Matching a wanted effective electron mass within crystals that contain titanium

Which of 10 crystals that contain titanium has an effective electron mass of 3.3 mₑ, within 0.1 mₑ? The effective electron mass is calculated with LDA in CP2K, one candidate at a time.

For each candidate, the band gap is known from earlier work. The table collects these results.

| candidate | structure | band gap (eV) |
|---|---|---|
| TiCoSb | half-Heusler | 1.2 |
| TiSiO4 | F-43m | 4.1 |
| ZrTi3O8 | Pm | 3.0 |
| ZrTiO4 | Pmmn | 2.2 |
| TiSnPb2O6 | Pmm2 | 2.1 |
| Sc3Ti2N3O4 | I-4m2 | 0.3 |
| ZrTi3O8 | P-4m2 | 2.0 |
| PbTiO3 | Amm2 | 1.8 |
| Ti2BrN2Cl | Pmm2 | 0.5 |
| Mg2TiSiO6 | R3 | 3.5 |

In earlier results for crystals that contain titanium, the band gap and the effective electron mass mostly rise together. A larger band gap thus points to a larger effective electron mass. This guides the choice.

The search begins with TiSnPb2O6, which gives an effective electron mass of 0.7 mₑ. This is too low. So a crystal with a larger band gap is next: Mg2TiSiO6, with a band gap of 3.5 eV. It gives 2.0 mₑ. Too low. The next candidate should have a larger band gap. TiSiO4, at 4.1 eV, gives 3.3 mₑ. This meets the target of 3.3 mₑ, so the search ends here.